I used r2SCAN+rVV10 in VASP 6.6.1 to find which of 11 crystals of three elements reaches a minimum direct gap of 2.250 eV. The tolerance was 0.100 eV, and each run covered one candidate. The geometries come from an earlier relaxation with rev-vdW-DF2. That is not the method behind the values here. For all candidates, the mean atomic mass is known beforehand:

```
candidate,structure,mean atomic mass (u)
In2B3N5,Fmm2,33.2
HfPtS4,P2/m,83.6
AlB2N3,P6_3/mcm,15.1
WMo3S8,Pmm2,60.7
AlBN2,Pmmn,16.5
W2TeSe3,P3m1,122.0
GaInSe2,P-6m2,85.6
W2Te3Se,P3m1,138.2
Mo2TeSe3,P3m1,92.7
W2SeS3,Cm,90.5
HfSn2Se6,P-3m1,98.9
```

Earlier results tell us something about crystals of three elements. When the mean atomic mass is higher, the minimum direct gap is mostly smaller. I relied on that.

The search began with In2B3N5. That gives 2.913 eV.

Too high, so I picked HfPtS4, whose mean atomic mass is higher at 83.6 u. Its result is 1.144 eV.

The linear estimate from the last two results points to a mean atomic mass near 52.1 u. The closest remaining candidate is WMo3S8, with 60.7 u. Its result is 1.589 eV.

I stopped the search after three runs without a match. We were aiming for 2.250 eV. The results and the search rule put the wanted mean atomic mass between 33.2 u and 60.7 u. No candidate left untried has a mean atomic mass in that window. The closest was WMo3S8, with 1.589 eV.